Which pressure gives YScGa2N4 (Cm) a lattice parameter c of 5.5128 Å, allowing 0.0090 Å? The answer comes from calculations with PET-OMAD-S, run in UPET 0.3.1. Runs can only be done at 0, 3, 6 and 9 GPa. Nothing in between is available.

A first run at 0 GPa gives a value of 5.6446 Å.

So far the result is too high. It is known that pressure usually shortens the lattice parameters. This points to 6 GPa as the next setting, and it gives 5.5163 Å. That is close enough to the target of 5.5128 Å, so the search stops here after two runs.